Screening crystals of space group I2_12_12_1 by effective electron mass

We want a crystal with an effective electron mass of 0.352 mₑ, to within 0.040 mₑ, from a list of 11 crystals of space group I2_12_12_1. The calculations, with PBEsol in VASP 6.6.1, go one candidate at a time. Here is the minimum direct gap for each candidate, as found in earlier calculations.

| candidate | minimum direct gap (eV) |
|---|---|
| ZnSiSbAs | 0.3 |
| ZnSiAsP | 1.1 |
| AlCuTeS | 0.7 |
| LaTiNO2 | 1.4 |
| LaZrNO2 | 2.4 |
| AlAgTeS | 1.1 |
| GeSeS | 1.8 |
| TiSeS | 1.4 |
| ZnSiSbP | 0.4 |
| LaHfNO2 | 2.6 |
| SiGePbN4 | 0.6 |

In earlier results for crystals of space group I2_12_12_1, the minimum direct gap and the effective electron mass have mostly risen together, so that a larger minimum direct gap meant a larger effective electron mass. The search follows this trend. For LaTiNO2, tried first, the effective electron mass is 1.125 mₑ. Too high, so we move to a smaller minimum direct gap. The choice is ZnSiSbAs, whose minimum direct gap is 0.3 eV, and its result is 0.044 mₑ. Joining the last two results with a straight line points to a minimum direct gap near 0.6 eV. The closest remaining candidate is SiGePbN4, at 0.6 eV, which yields 0.161 mₑ. The result is below the target. Turning to a crystal with a larger minimum direct gap, we pick ZnSiAsP (1.1 eV) and get 0.349 mₑ. The value now falls within the accepted range around the target, so this is the crystal the search was after.